Here is the question. At which thickness of a hydrogen-capped film with (10-10) faces does the minimum direct gap of C (P6_3/mmc) reach 2.056 eV, within 0.020 eV? We answer it with PBEsol calculations in GPAW. The catch is that runs exist for 4.3, 6.5, 8.7 and 10.8 Å and for nothing in between.

At 6.5 Å, the first run gives 2.314 eV.

Too high. With only one point, the direction is unclear. A second run at 10.8 Å gives 2.061 eV.

This meets the target 2.056 eV within the tolerance. No more runs are needed.